Among 14 hafnium-doped crystals, we want one whose change in volume per atom comes to 0.494 %, within 0.100 %. The calculations use PBEsol in GPAW, one candidate at a time. Before we start, it helps to look at the distance to the site's neighbours of each candidate. These values come from earlier calculations:

\begin{tabular}{lrrr}
\hline
candidate & crystal structure & defect & mean distance to neighbours (Å) \\
\hline
NbCu3Se4 & P-43m & Hf-doped, cell of 32 atoms & 2.52 \\
NbMoB4 & P6/mmm & Hf-doped, cell of 24 atoms & 2.43 \\
TiSi2O6 & C222 & Hf-doped, cell of 36 atoms & 1.94 \\
TaNbCo6 & P4/mmm & Hf-doped, cell of 32 atoms & 2.58 \\
Ti3NbAl2C2 & P3m1 & Hf-doped, cell of 32 atoms & 2.23 \\
Al2InP3 & Cm & Hf-doped, cell of 36 atoms & 2.50 \\
Ge3N4 & I-43d & Hf-doped, cell of 28 atoms & 2.03 \\
TiTaW2 & Pmmm & Hf-doped, cell of 32 atoms & 2.79 \\
TiAl3 & C2/m & Hf-doped, cell of 24 atoms & 2.88 \\
Ta & bcc & Hf-doped, cell of 32 atoms & 2.89 \\
TiSi3C4 & P-4m2 & Hf-doped, cell of 32 atoms & 2.12 \\
GeO2 & P4\_2/mnm & Hf-doped, cell of 24 atoms & 2.04 \\
LiGa3 & Cu3Au type & Hf-doped, cell of 32 atoms & 2.89 \\
TiBe12 & I4/mmm & Hf-doped, cell of 52 atoms & 2.71 \\
\hline
\end{tabular}

To choose well, we use what earlier results show for hafnium-doped crystals, namely that a larger distance to the site's neighbours mostly comes with a smaller change in volume per atom.

The first candidate is Hf-doped TiSi3C4, which gives 1.430 %.

We are above the target, which points to a larger distance to the site's neighbours. The next candidate is Hf-doped NbMoB4, with a distance to the site's neighbours of 2.43 Å, and it gives 0.917 %.

With a straight line through the last two results, the target should be at a distance to the site's neighbours of about 2.69 Å. Nearest to that among the rest is Hf-doped TiBe12, at 2.71 Å, which gives 1.139 %.

Here the rule of thumb fails, since Hf-doped TiBe12 gives a value further from the target. The distance to the site's neighbours is not all that matters, so we keep searching. We are above the target, which points to a larger distance to the site's neighbours. The next candidate is Hf-doped Ta, with a distance to the site's neighbours of 2.89 Å, and it gives 0.542 %.

The result for Hf-doped Ta is 0.542 %, which meets the target. We can stop here, after four runs.